We search for the biaxial strain in the (001) plane that brings the maximum atomic spin moment of V3Se4 (C2/m) to 2.176 μB, within 0.008 μB, using PBE calculations in CP2K. All structures had been relaxed with PBEsol before these calculations. Results can be obtained for -1, 0, +1 and +2 %, but not for intermediate or other settings.

The first run, at 0 %, gives 2.239 μB. The result exceeds the target, but one run cannot show the direction. A second run, at -1 %, yields 2.174 μB. The result meets the target of 2.176 μB within tolerance, so the search stops here, after two runs.